We seek, among 9 crystals of space group I4/mmm, a crystal whose formation energy is -0.39 eV/atom, to within 0.05 eV/atom. Candidates are calculated one after another with PBEsol in GPAW 26.7.0. For each candidate, the mean nearest-neighbour distance is already known from previous calculations. The table below shows these values.

| candidate | mean nearest-neighbour distance (Å) |
|---|---|
| Sr4As2O | 2.719 |
| BaGe2P2 | 2.706 |
| Ti3CN2 | 2.110 |
| La2CrO4 | 2.081 |
| Ba2PdPbO4 | 2.275 |
| Sn3SeS2 | 2.855 |
| NaCuO | 2.007 |
| BaGe4 | 2.840 |
| Sn3TeSe2 | 2.969 |

For crystals of space group I4/mmm, previous results link the two properties. A larger mean nearest-neighbour distance usually comes with a higher formation energy. This guides the choice.

1. Starting with Sn3SeS2, we obtain -0.45 eV/atom.
2. This is too low, so a crystal with a larger mean nearest-neighbour distance comes next. It is Sn3TeSe2, with a mean nearest-neighbour distance of 2.969 Å, and it gives -0.37 eV/atom.

The result falls within the tolerance around the target. This crystal is therefore the one looked for, found after two runs.